We ask at which biaxial strain in the (0001) plane the maximum zone-centre phonon frequency without LO shift of GeTe (R3m) reaches 129 cm⁻¹, within 1 cm⁻¹. We answer this with PBEsol calculations in GPAW. Calculations are available only at -2.4, -1.6, -0.8 and 0 %.

Our first run uses 0 % and returns 118 cm⁻¹. At the edge of the available range, the first setting gives a value below the target. The search is thus restricted to one side. Setting -0.8 % is tried next and yields 122 cm⁻¹.

A straight line through the last two runs reaches the target near -2.20 %. The nearest available setting is -2.4 %. It gives 130 cm⁻¹. This is within the tolerance, so no further run is needed.